# Transverse speed of sound of GaP (zinc blende) as a function of share of Ga replaced by Al, and where it meets the target

For GaP (zinc blende), the aim is to find the share of Ga replaced by Al at which the transverse speed of sound becomes 3.307 km/s, within 0.050 km/s. This was done with PET-OMAD-S, using UPET 0.3.1. Keep in mind that we can run it at 0, 25, 50, 75 and 100 %, and at no other setting.

The first setting tried was 75 %, and it gave 3.935 km/s.

That is too high, and from one run alone it isn't clear which way to go, so the second run was at 50 %. It gave 3.670 km/s.

A straight line through the last two runs reaches the target at about 16 %. The nearest setting available is 25 %, which gave 3.463 km/s.

A linear estimate from the last two runs gives about 6 %. The next run was therefore at 0 %, the nearest available setting, with a result of 3.291 km/s.

This result is close enough to 3.307 km/s, so no further runs are needed. The search took four runs in total.